## Pressure as a means to set the volume per atom of LiZnPS4 (I-4)

We determine, with r2SCAN in the unnamed plane-wave code, the pressure at which LiZnPS4 (I-4) attains a volume per atom of 21.037 Å³ to within 0.060 Å³. Calculations are available only at 0, 0.5, 1 and 2 GPa.

At 0 GPa, the result is 21.352 Å³. Because pressure lowers the volume per atom, a value that is too high points to 1 GPa. It gives 20.758 Å³. The last two results, joined by a straight line, meet the target near 0.53 GPa. At 0.5 GPa, the closest available setting, the value is 21.044 Å³. This is within tolerance, and the search ends.